The question was which of 13 crystals of space group R3m had a density of states near the Fermi level of 0.623 states/eV per atom, within 0.030 states/eV per atom. The density of states near the Fermi level was calculated with PBEsol in the unnamed code, one candidate at a time.

The table below lists the volume per atom of the candidates, taken from earlier calculations.

```
candidate  volume per atom (Å³)
Si3GeSn4                  27.19
TiTaVC2                   11.34
BiFeO3                    11.66
Al4SbP3                   22.40
Zr3CN                     14.71
VMo2Si2N5                  8.74
NiCu3Pt                   12.13
TiVSiC                    11.98
Ga2SbP                    24.19
GeSn5C4                   17.96
HfVWC2                    11.80
TaVMoC2                   11.24
Si3GeSn                   23.20
```

Earlier results for crystals of space group R3m had shown that those with a larger volume per atom mostly had a lower density of states near the Fermi level, and this guided the choice.

Starting with BiFeO3, the calculation gave 0.552 states/eV per atom. This was too low, so a crystal with a smaller volume per atom was taken next: TaVMoC2, whose volume per atom was 11.24 Å³. It gave 0.622 states/eV per atom. This crystal matched the target, and the search was complete after two runs.